**Share of In replaced by Ga as a control on the lattice parameter c of In5Sb3P2 (Imm2)**

I now ask what share of In replaced by Ga brings the lattice parameter c of In5Sb3P2 (Imm2) to 5.81 Å, allowing a tolerance of 0.02 Å. To find out, I carried out a series of PBEsol calculations in VASP. Calculations are available only at the following settings: 0, 20, 60, 80 and 100 %.

A first calculation at 0 % yields 6.25 Å. I began at one end of the range of settings, and the result there was too high. All remaining candidates lie on the opposite side, so the second run uses 60 %. It gives 6.01 Å.

I continued in the same direction, to 80 %, since the previous step had not gone far enough. The result there is 5.92 Å. The last step went in the right direction but not far enough, so I moved further, to 100 %. This gives 5.82 Å. This lies within the tolerance of the target, so I end the search here, after four runs.